Using PBEsol in CP2K 2026.2, we searched among 11 crystals that contain silicon for one whose band gap is 3.113 eV, allowing a deviation of 0.100 eV, and calculated the candidates one by one. The geometries entering these calculations come from an earlier relaxation with PBE.

We started from the known mean atomic mass of all candidates, given in the table below.

| candidate | mean atomic mass (u) |
|---|---|
| ZrSi2GeO8 (Pm) | 29.00 |
| Si3Ge2SnN8 (Pm) | 32.88 |
| Na4SiO4 (P-1) | 20.45 |
| Co2PdPtSi4 (Pm) | 66.46 |
| ZrSi5N8 (Pm) | 24.55 |
| W3Si4Ge2 (C2/m) | 89.90 |
| Si7GeC8 (R3m) | 22.83 |
| La2MnRuSi2 (P-4m2) | 81.67 |
| TaSi5SnC5 (P3) | 41.68 |
| Zr5SiN8 (I-4) | 42.59 |
| La2FeRuSi2 (P-4m2) | 81.82 |

For crystals that contain silicon, previous results indicate that the band gap tends to be smaller where the mean atomic mass is higher, and the choice of the next candidate followed this trend. Our starting point was ZrSi2GeO8, for which the calculation gave 1.483 eV. That was lower than wanted, so the search continued with Si7GeC8, which has a lower mean atomic mass at 22.83 u. Its result was 1.323 eV. With Si7GeC8, the result moved away from the target instead of toward it, a reminder that the mean atomic mass does not decide everything. The search continued. As that fell short of the target, Na4SiO4 followed, a crystal with a lower mean atomic mass (20.45 u), and it gave 3.069 eV. The calculation for Na4SiO4 gave 3.069 eV, which satisfies the target of 3.113 eV. In total the search took three runs.